Runs with PBE in VASP 6.6.1 are used to find the strain along [100] under uniaxial stress that brings the mean nearest-neighbour distance of MnFeNiPt (Pmmm) to 2.643 Å, within 0.001 Å. The choice is limited to 0, +0.8, +1.6 and +2.4 %, since runs are possible only there.

The first run, at 0 %, gives 2.629 Å. The value so far is too low. Since stretching a crystal usually moves its atoms apart, the next setting is +0.8 %, which gives 2.633 Å. A linear estimate from the last two runs puts the target near +2.80 %. The closest available setting is +2.4 %, which gives 2.644 Å. This is within the tolerance, so the search ends after three runs.